Among 10 selenium-doped crystals, one with a change in volume per atom of 4.901 % (tolerance 0.200 %) is sought. Each candidate is calculated in turn at the PET-OMAD-S level in UPET.

Values of distance to the site's neighbours for each candidate, from earlier calculations, are listed below.

| candidate | crystal structure | defect | mean distance to neighbours (Å) |
|---|---|---|---|
| In2SbP | R3m | Se-doped, cell of 28 atoms | 2.72 |
| HfB2 | P6/mmm | Se-doped, cell of 24 atoms | 2.06 |
| Al2SbAs | R3m | Se-doped, cell of 28 atoms | 2.55 |
| Hg2TeS | R3m | Se-doped, cell of 28 atoms | 2.65 |
| TaW3C4 | Pmm2 | Se-doped, cell of 32 atoms | 2.37 |
| TlNi2S2 | I4/mmm | Se-doped, cell of 25 atoms | 2.37 |
| NbAu3Te4 | P-43m | Se-doped, cell of 32 atoms | 2.56 |
| Ag2Te | P2_1/c | Se-doped, cell of 24 atoms | 2.83 |
| Ag2GeS3 | Cmc2_1 | Se-doped, cell of 48 atoms | 2.32 |
| Mg2AsCl | P3m1 | Se-doped, −1.2% biaxial strain in the (0001) plane, cell of 36 atoms | 2.51 |

The selection uses a trend from earlier results for selenium-doped crystals: where the distance to the site's neighbours is larger, the change in volume per atom is mostly smaller.

The first candidate is Se-doped TlNi2S2. Its change in volume per atom comes out as 1.020 %.

Below target. Next is Se-doped HfB2, with a smaller distance to the site's neighbours (2.06 Å). Result: 4.955 %.

This is the required crystal. The search is complete after two runs.